# Search over biaxial strain in the (010) plane for a target density of states near the Fermi level of Fe2NiPt (Pmm2)

The density of states near the Fermi level of Fe2NiPt (Pmm2) was to be brought to 0.749 states/eV per atom, within 0.004 states/eV per atom, by choice of the biaxial strain in the (010) plane. The runs used r2SCAN in VASP. Relaxation of the structures had been done with PBEsol, ahead of the calculations listed here. Only the settings -1.5, -1, -0.5 and 0 % were available for the runs.

A first run at 0 % gave 0.838 states/eV per atom.

After the first run at an extreme setting gave a value that was too high, the search was limited to settings on one side. The result for -0.5 % was 0.807 states/eV per atom.

A straight line through the last two runs reached the target at about -1.44 %. The nearest setting available, -1.5 %, gave 0.748 states/eV per atom.

This was within the tolerance, and the search ended after three runs.